### Locating a target density of states near the Fermi level among crystals that contain lanthanum

The task is to pick, from 8 crystals that contain lanthanum, a crystal with a density of states near the Fermi level of 0.25 states/eV per atom within 0.01 states/eV per atom. We calculate the density of states near the Fermi level with WC in Quantum ESPRESSO, one candidate at a time. These calculations start from structures previously relaxed with PBEsol.

For each candidate, the mean atomic mass is known in advance, as listed here.

| candidate | mean atomic mass (u) |
|---|---|
| LaTi2SbO6 (Cm) | 45 |
| La2AlFeO6 (P4/mmm) | 46 |
| LaZnSn (Ima2) | 108 |
| La2AuPdSi4 (Amm2) | 87 |
| LaNiO3 (cubic perovskite) | 49 |
| La2ScTiO6 (P4/mmm) | 47 |
| LaRu2BiO6 (R32) | 65 |
| LaTi2BiO6 (Cm) | 54 |

Since earlier results for crystals that contain lanthanum show that a higher mean atomic mass mostly goes with a higher density of states near the Fermi level, this trend serves as a guide in the search. For La2ScTiO6, the first candidate, the result is 0.38 states/eV per atom. Being above the target, this points to a lower mean atomic mass, so we try LaTi2SbO6 at 45 u. It yields 0.13 states/eV per atom. This is too low, so we turn to a crystal with a higher mean atomic mass: La2AlFeO6, with 46 u. It gives 0.25 states/eV per atom. This is the crystal we wanted, and the search ended after three runs.